Candidates for a given minimum direct gap among crystals of space group P-4m2

The question addressed is which of 12 crystals of space group P-4m2 has a minimum direct gap of 2.038 eV, within 0.100 eV. The minimum direct gap is calculated one candidate at a time with PBEsol in VASP 6.6.1. Earlier calculations provide the volume per atom of every candidate, as shown below.

\begin{tabular}{lr}
\hline
candidate & volume per atom (Å³) \\
\hline
ZrHfN2F2 & 11.2 \\
Cs2Pb2Br3Cl3 & 38.0 \\
Zr2Hf4SiGeO16 & 12.1 \\
AlInB2N4 & 9.0 \\
YInN2 & 16.6 \\
Si14GeSn & 21.0 \\
ScCuS2 & 20.3 \\
AlIn5P6 & 24.5 \\
Li4Ti2SiPbO10 & 11.2 \\
Cs2Sn2I3Cl3 & 40.3 \\
Al2SbP & 24.6 \\
Nb2Co2SiGe & 14.7 \\
\hline
\end{tabular}

The selection is guided by a trend seen in earlier results for crystals of space group P-4m2: where the volume per atom is larger, the minimum direct gap is mostly smaller.

1. A first calculation was made for YInN2, giving 1.444 eV.
2. To bring the result up, a candidate with a smaller volume per atom is needed. The next calculation is for Li4Ti2SiPbO10, with a volume per atom of 11.2 Å³, and gives 1.974 eV.

The result matches the target, 2.038 eV, and this crystal is accepted. The search is completed after two runs.